Which share of Pb replaced by Si gives Mg2Pb (antifluorite) the wanted entropy at 298 K

To find the share of Pb replaced by Si at which the entropy at 298 K of Mg2Pb (antifluorite) is 32 J/(K·mol of atoms), within 1 J/(K·mol of atoms), I ran a series of calculations with PBEsol in VASP 6.6.1. Runs are possible only at 0, 25, 50, 75 and 100 %, so that is the set of settings to choose from.

The first run, at 0 %, gave 38 J/(K·mol of atoms). With the first run at the very end of the range and its value too high, there was just one direction left to go. 25 % came next and gave 35 J/(K·mol of atoms). A straight line through the last two runs reaches the target at about 50 %, and the nearest setting available is 50 %, which gave 32 J/(K·mol of atoms). Since this lies within the tolerance, the search was complete after three runs.